Calculations with SCAN in GPAW 26.7.0 are used to find the thickness of a film with (11-20) faces that gives TaP (WC type) a density of states near the Fermi level of 0.45 states/eV per atom, with a tolerance of 0.01 states/eV per atom. Before the calculations, the structures were relaxed using PBEsol. Runs are available at 6.6, 9.9, 13.1 and 16.4 Å and at no intermediate or further settings.

Starting at 13.1 Å, the calculated value is 0.35 states/eV per atom. Too low a value was obtained. With only one run the direction is unknown, so a second one is done at 16.4 Å. It gives 0.30 states/eV per atom.

The value moved away from the target. The next run is therefore at 6.6 Å, on the opposite side, and gives 0.45 states/eV per atom. This meets the target within the tolerance. The search stops here, with three runs made in total.